Among 12 films with (001) faces, the task is to find one with an ionisation energy of 5.20 eV, within 0.10 eV. The ionisation energy is calculated with AM05 in SIESTA, one candidate at a time. All calculations used structures that had been relaxed beforehand with PBEsol. The following table gives the band gap of the candidates, based on earlier calculations.

```
candidate,crystal structure,film,band gap (eV)
Si3Ge2(001),C2/m,"10.6 Å, H-capped",1.27
TaNO(001),P2_1/c,5.1 Å,1.91
ZrGeSO3(001),–,"10 Å, S at the surface",1.06
SiGe(001),C2/m,"13.4 Å, H-capped",0.99
ZrS2(001),P2_1/c,12.4 Å,0.96
Zr2N2O(001),–,"8 Å, O at the surface",1.66
ZrGeSeO3(001),–,"10 Å, Se at the surface",0.30
BiSeCl(001),Pnma,15.0 Å,1.68
ZrGeO4(001),–,"10 Å, O at the surface",3.74
ZrTiO4(001),C2/m,6.5 Å,3.54
GeSnO4(001),P-42_1m,6.1 Å,1.25
HfO2(001),P2_1/c,5.2 Å,4.29
```

Among films with (001) faces, a larger band gap has mostly gone together with a higher ionisation energy in earlier results, and the search uses this to choose the next candidate.

The search begins with ZrGeO4(001). Its ionisation energy is 7.26 eV. The result is above the target. We therefore move to a crystal with a smaller band gap, namely Zr2N2O(001) (1.66 eV), which gives 5.22 eV. This crystal meets the requirement, and the search ends here.